## Searching among point defects in crystals that contain oxygen for a chosen change in volume per atom

Which of 13 point defects in crystals that contain oxygen has a change in volume per atom of 3.4 %, within 0.3 %? To answer this, the change in volume per atom of one candidate after another is calculated with r2SCAN in the unnamed code. The distance to the site's neighbours of each candidate is already known from earlier calculations and is listed in the table below.

```
candidate	crystal structure	defect	mean distance to neighbours (Å)
TaInO4	P2/c	Zn-doped, cell of 24 atoms	2.12
CaCu2O3	Pmmn	Ag-doped, cell of 48 atoms	2.23
CdO	rock salt	3.7% As	2.56
Ba2IrO4	I4/mmm	Se-doped, cell of 35 atoms	2.43
Sc2AlInO6	R3	Pb-doped, cell of 40 atoms	2.29
TiSiN2O	Cc	Al-doped, cell of 30 atoms	1.83
Mg2VO4	spinel	12.5% Cl	2.28
Li2ScInO4	I-4m2	Na-doped, cell of 32 atoms	2.24
Ca2Ga2O5	Ima2	Al-doped, cell of 36 atoms	1.94
Sr2NbAlO6	Fm-3m	Cl-doped, cell of 40 atoms	2.26
La2MgMnO6	R-3	Li-doped, cell of 40 atoms	2.04
SrBi2O6	P-31m	P-doped, cell of 27 atoms	2.15
KNa2AsO4	I-42m	Sn-doped, cell of 32 atoms	1.95
```

Earlier results for point defects in crystals that contain oxygen show that those with a larger distance to the site's neighbours mostly have a larger change in volume per atom. This trend guides the choice of the next candidate. For Al-doped TiSiN2O, the first candidate, the result is 1.8 %. As the result falls short of the target, we turn to a crystal with a larger distance to the site's neighbours, namely Al-doped Ca2Ga2O5 (1.94 Å), which yields -1.1 %. The calculation for Al-doped Ca2Ga2O5 did not follow the rule of thumb, as its result lies further from the target. The distance to the site's neighbours is thus only a rough guide, and the search proceeds. Since the last result is too low, Na-doped Li2ScInO4 is chosen next for its larger distance to the site's neighbours of 2.24 Å. The calculation gives 1.6 %. Joining the last two results with a straight line points to a distance to the site's neighbours of about 2.44 Å. Among those still untried, Se-doped Ba2IrO4 (2.43 Å) is nearest, and its result is 4.1 %. Since the last result is too high, Pb-doped Sc2AlInO6 is chosen next for its smaller distance to the site's neighbours of 2.29 Å. The calculation gives 4.3 %. The result for Pb-doped Sc2AlInO6 moved away from the target, contrary to the rule of thumb, so the distance to the site's neighbours is evidently not all that counts. The search continues. Since the last result is too high, Cl-doped Sr2NbAlO6 is chosen next for its smaller distance to the site's neighbours of 2.26 Å. The calculation gives 3.6 %. This crystal meets the requirement, and the search is complete after six runs.